### Tuning the uniaxial stress of Ga2O3 (R-3c) through the strain along [11-20] under uniaxial stress

Using Quantum ESPRESSO 7.5 at the PBEsol level, I search for the strain along [11-20] under uniaxial stress that brings the uniaxial stress of Ga2O3 (R-3c) to 6.93 GPa, with a tolerance of 0.70 GPa. Only the settings -2.4, -1.2, +1.2 and +2.4 % could be computed, so the answer has to be chosen from among them.

A first calculation at −2.4 % results in −6.37 GPa. At this point my result was too low. It is known that more stretching needs more tensile stress, so the next setting I chose was −1.2 %, and it yielded −3.05 GPa. The last two runs, joined by a straight line, put the target at roughly +2.4 %. At +2.4 %, the nearest available setting, I find 6.67 GPa. With 6.67 GPa at +2.4 %, the target of 6.93 GPa is reached after three runs.

All calculations described above appear in the following table, in the order they were made.

| strain (%) | uniaxial stress (GPa) |
|---|---|
| −2.4 | −6.37 |
| −1.2 | −3.05 |
| 2.4 | 6.67 |